### A crystal with the chosen minimum optical phonon frequency among crystals that contain carbon

Of 9 crystals that contain carbon, I want the one whose minimum optical phonon frequency is 570.6 cm⁻¹, within 9.0 cm⁻¹. Calculations with r2SCAN in GPAW are done for one candidate at a time.

The following table shows the bulk modulus of the candidates, as obtained in earlier calculations.

```json
[
  {"candidate": "WC", "structure": "WC type", "bulk modulus (GPa)": 398.67},
  {"candidate": "Ge5C3", "structure": "P-43m", "bulk modulus (GPa)": 139.49},
  {"candidate": "HfTaC2", "structure": "P4/mmm", "bulk modulus (GPa)": 293.18},
  {"candidate": "SnC7", "structure": "P-43m", "bulk modulus (GPa)": 278.60},
  {"candidate": "TiSiC2", "structure": "P3m1", "bulk modulus (GPa)": 192.91},
  {"candidate": "Ge3C", "structure": "P-4m2", "bulk modulus (GPa)": 106.37},
  {"candidate": "Lu3TlC", "structure": "Pm-3m", "bulk modulus (GPa)": 95.16},
  {"candidate": "Ge7C", "structure": "P-43m", "bulk modulus (GPa)": 86.02},
  {"candidate": "ZrTaC2", "structure": "P4/mmm", "bulk modulus (GPa)": 280.55}
]
```

Among crystals that contain carbon, the bulk modulus and the minimum optical phonon frequency have mostly risen together in earlier results: where the bulk modulus is higher, the minimum optical phonon frequency is usually higher. The search uses this as a guide.

I start with HfTaC2, which gives 157.8 cm⁻¹. Too low, so I pick WC, whose bulk modulus is higher at 398.67 GPa. Its result is 565.0 cm⁻¹. The search is complete after two runs, since this crystal is the one that was looked for.